Tuning the density of MnRuP2 (P2_1/m) by biaxial strain in the (100) plane

At what biaxial strain in the (100) plane is the density of MnRuP2 (P2_1/m) equal to 7.457 g/cm³, within 0.020 g/cm³? We answer with rev-vdW-DF2 runs in VASP 6.6.1. The search is restricted to -4.5, -3, -1.5 and 0 %, since no other settings can be run.

We begin at 0 % and obtain 7.317 g/cm³.

Because stretching a crystal usually lowers its density, a result that is too low calls for -3 % next. It gives 7.592 g/cm³.

The last two runs, joined by a straight line, meet the target at about -1.5 %. At -1.5 %, the nearest setting, the result is 7.455 g/cm³.

Close enough to 7.457 g/cm³, within the tolerance. Done.

All runs described above appear in the table below, in the sequence in which they were carried out.

```
strain (%)  density (g/cm³)
0                     7.317
-3                    7.592
-1.5                  7.455
```